**Lattice parameter c of Sr2HfSnO6 (P4/mmm) as a function of pressure**

At which pressure does Sr2HfSnO6 (P4/mmm) reach a lattice parameter c of 8.184 Å, to within 0.004 Å? This is settled by PBE calculations run in VASP. Only 0, 1.5, 3 and 4.5 GPa are available as settings for the runs.

Starting point 3 GPa yields 8.160 Å. Result too low at this point. It is known that pressure usually shortens the lattice parameters. Following that, 1.5 GPa was tried and gave 8.185 Å. That is within tolerance, so the search stops here.